For FeN (zinc blende), the strain along [110] under uniaxial stress is changed until the maximum zone-centre phonon frequency without LO shift is 649.23 cm⁻¹, within 0.20 cm⁻¹. All runs are done with PBEsol in the unnamed code. Only the values -1.6, -0.8, 0, +0.8 and +1.6 % can be sampled in the calculations.

At 0 %, the first run gives 650.05 cm⁻¹. The result is above the target. A single run cannot show the direction, so the next run is at +1.6 %. It gives 648.77 cm⁻¹. A straight line through the last two runs reaches the target at about +1.02 %. The nearest available setting is +0.8 %, which gives 649.29 cm⁻¹. The value is within the tolerance. No further runs are needed. The search took three runs.